**Progress report: searching crystals of space group P6_3/mmc that contain gallium for a chosen net spin moment per atom**

The question is which of 13 crystals of space group P6_3/mmc that contain gallium has a net spin moment per atom of 0.974 μB, within 0.100 μB. We calculate the net spin moment per atom with PBE+U in VASP, one candidate at a time.

Previous calculations supply the volume per atom of each candidate. They are summarised in the following table.

```
candidate	volume per atom (Å³)
Eu2Ga3Ir	20.90
Zn2GaFeO5	11.64
Eu3Al2GaSi3	23.67
EuZn5Ga	18.30
Mn2GaFeO5	12.17
GaTlCo4O7	12.57
Eu4Mg3Ga2Sn3	28.02
Gd2Ga3Cu	19.54
GaCd4FeO7	14.38
Zn4GaFeO7	11.79
Ga2Ni2O5	11.11
Eu2Ga3Ni	20.73
CaEu2Ga3Si3	22.82
```

Earlier results for crystals of space group P6_3/mmc that contain gallium show that those with a larger volume per atom mostly have a larger net spin moment per atom. We use this to guide the choice of candidates.

For the first candidate, Mn2GaFeO5, the result is 0.000 μB. The result is below the target, which points to a crystal with a larger volume per atom. Next is EuZn5Ga (18.30 Å³), giving 1.013 μB. That matches the target of 0.974 μB within the tolerance, and the search ends after two runs.